We search 11 crystals that contain aluminium for a volume per atom of 20.7 Å³, within 0.4 Å³, running SevenNet-0 in SevenNet on a single candidate at each step. We already know the mean atomic mass of each candidate. The values follow.

\begin{tabular}{lr}
\hline
candidate & mean atomic mass (u) \\
\hline
Al6P5N (C222) & 27.56 \\
Mg3AlInO6 (R3m) & 28.25 \\
Al2O3 (Ia-3) & 20.39 \\
La2AlInO6 (R-3) & 51.56 \\
Mn3Al (Fm-3m) & 47.95 \\
AlGaBAs3 (P3m1) & 55.38 \\
GaAlP2 (P3m1) & 39.66 \\
YScAl2N4 (C2) & 30.48 \\
PrAl2Ag2 (P4/nmm) & 82.12 \\
Al2CoRu (Heusler) & 53.49 \\
AlAg (WC type) & 67.43 \\
\hline
\end{tabular}

Earlier results for crystals that contain aluminium show that those with a higher mean atomic mass mostly have a larger volume per atom. This guides the choice of the next candidate.

We start with La2AlInO6, which gives 12.8 Å³. This is too low, so the next candidate has a higher mean atomic mass: PrAl2Ag2, at 82.12 u. It gives 21.0 Å³. This crystal is the one the search looks for, so the search ends here.